Screening crystals that contain germanium for a chosen effective hole mass

Which of 12 crystals that contain germanium has an effective hole mass of 1.100 mₑ, within 0.080 mₑ? The search answers this by calculating one candidate at a time with r2SCAN in VASP. The minimum direct gap of each candidate is known from earlier calculations. The table lists these values.

| candidate | minimum direct gap (eV) |
|---|---|
| Zn2SiGeSb4 (Pc) | 0.43 |
| HfGe5N8 (I-4) | 1.88 |
| ZrGeO4 (Cmmm) | 1.93 |
| Si11Ge (Cm) | 0.86 |
| Hf3GeO8 (P-4m2) | 1.70 |
| ZrPtGe (half-Heusler) | 2.16 |
| Hf2GeSnO8 (Cmmm) | 2.65 |
| Si2GeSnO8 (Immm) | 3.34 |
| Hf3Si6Ge3N16 (P1) | 3.45 |
| CsGeIBr2 (Amm2) | 1.03 |
| ScTaSiGeO8 (I-4m2) | 4.58 |
| Mg2SiGeN4 (Pc) | 4.29 |

Among crystals that contain germanium, a larger minimum direct gap mostly goes with a larger effective hole mass. The search uses this to pick candidates. The first candidate is Zn2SiGeSb4. Its effective hole mass comes out as 0.096 mₑ. The result is too low. So the search turns to a larger minimum direct gap. The choice is HfGe5N8, at 1.88 eV. Its result is 1.087 mₑ. This value is close enough to the target. No further crystal is checked.